**Finding the pressure that gives InN (wurtzite) a chosen lattice parameter c**

The task is to find the pressure at which the lattice parameter c of InN (wurtzite) reaches 5.680 Å, within 0.004 Å. We answer this with PBEsol calculations in Quantum ESPRESSO. The workflow can run calculations only at 0, 1.5, 3 and 6 GPa.

Our first setting is 0 GPa. The result is 5.703 Å. So far the result is too high, and pressure usually shortens the lattice parameters. The search therefore moves to 3 GPa, on the side that corrects this, and obtains 5.661 Å. A linear estimate based on the last two runs points to about 1.6 GPa. At 1.5 GPa, the closest setting available, we obtain 5.682 Å. The result is within the tolerance, which ends the search.